My aim is a crystal among 10 crystals that contain phosphorus with a Young's modulus of 68 GPa, give or take 7 GPa. I run PBEsol calculations in VASP 6.6.1 for one candidate after another. Here are the known values of the mean nearest-neighbour distance for the candidates, taken from earlier calculations.

| candidate | structure | mean nearest-neighbour distance (Å) |
|---|---|---|
| BiPO4 | I4_1/a | 1.7012 |
| TaNbP2 | P4/mmm | 2.5071 |
| Ba2PI | R-3m | 3.2826 |
| Al4Sb3P | Pmm2 | 2.5263 |
| B3P2N | P3m1 | 1.7677 |
| In4BiP3 | I-42m | 2.5931 |
| GaIn2AsP2 | Imm2 | 2.4369 |
| Si3P4 | P-43m | 2.2760 |
| In3AgP2Te2 | P-4m2 | 2.6280 |
| SrCaPBr | P4/mmm | 2.9272 |

For crystals that contain phosphorus, the Young's modulus is mostly lower where the mean nearest-neighbour distance is larger, according to earlier results. This guided my choice.

I started with TaNbP2. Its Young's modulus comes out as 228 GPa. Above target, so the next candidate is SrCaPBr, with a larger mean nearest-neighbour distance of 2.9272 Å. It gives 69 GPa. With this result, I have found the crystal I was looking for, after two runs.